Which of 12 films that contain titanium has a density of states near the Fermi level of 0.27 states/eV per atom, within 0.02 states/eV per atom? The density of states near the Fermi level is calculated with PBE in Quantum ESPRESSO, one candidate at a time.

From previous calculations, the mean nearest-neighbour distances of the candidates are:

```
candidate       crystal structure                    film  mean nearest-neighbour distance (Å)
TiCu2Mo(100)               Pmn2_1                   4.4 Å                                 2.44
TiNbCN(110)                P4/mmm                   4.4 Å                                 2.09
Ti3Ta2N5(110)                   –  8 Å, Ta at the surface                                 2.11
TiRuO4(100)                  Cmmm                   6.5 Å                                 1.89
TiSi2(100)                   Fddd                   7.2 Å                                 2.46
Zr2TiNbN4(010)               C2/m                   6.3 Å                                 2.07
Sr2TiNbO6(100)               I4/m                  11.3 Å                                 2.06
TiW(010)                     Cmmm                   6.8 Å                                 2.70
Zr2Ti3N5(100)                C2/m                   9.0 Å                                 2.05
TiMoSi2(100)               Pmn2_1                   7.9 Å                                 2.45
HfTi2CN2(110)              I4/mmm                   8.9 Å                                 2.09
Ti2ZnPt(110)                 P4mm                   9.1 Å                                 2.64
```

The choice is guided by a trend seen earlier for films that contain titanium. Those with a larger mean nearest-neighbour distance mostly show a higher density of states near the Fermi level.

Candidate 1 is HfTi2CN2(110). The calculation gives 0.31 states/eV per atom. Too high, so a smaller mean nearest-neighbour distance is wanted next. Sr2TiNbO6(100), with 2.06 Å, gives 0.27 states/eV per atom. That matches the target 0.27 states/eV per atom within the tolerance, and the search ends after two runs.